## Finding the strain along [1-100] under uniaxial stress at which SiC (R3m) reaches a target mean nearest-neighbour distance

At which strain along [1-100] under uniaxial stress does the mean nearest-neighbour distance of SiC (R3m) reach 1.8885 Å, within 0.0004 Å? Calculations with PBEsol in Quantum ESPRESSO 7.5 are used to find it. The available settings are 0, +1.2, +2.4 and +3.6 %, and runs at any other setting are not possible.

At 0 %, the result is 1.8845 Å. Stretching a crystal usually moves its atoms apart. With the value too low, +1.2 % is the next setting, and it yields 1.8884 Å. That meets the target of 1.8885 Å. Search complete.